To find the biaxial strain in the (001) plane at which Ta3VO10 (Amm2) has a minimum direct gap of 2.329 eV (within 0.010 eV), I did a series of r2SCAN runs with the unnamed code. The set-up only allows runs at -1.6, -0.8, 0, +0.8 and +1.6 %, so I can't check any intermediate values.

At -1.6 %, the starting point, the result was 2.475 eV. The first run used a setting at one end of the range, and its result was too high. That leaves only the settings on one side, so I tried 0 % next, which gave 2.404 eV. Fitting a straight line to the last two runs points to about +1.69 %. The run at +1.6 %, as close to that as the settings allow, gave 2.308 eV. Since the target falls between what 0 % and +1.6 % gave, I did a run at +0.8 %, which lies between the two, and got 2.357 eV. None of the available settings gets within the tolerance. The target of 2.329 eV sits between the results for +0.8 % and +1.6 %, adjacent settings, and the better of them is +1.6 % with 2.308 eV. A linear interpolation suggests the target would be reached at about +1.26 %.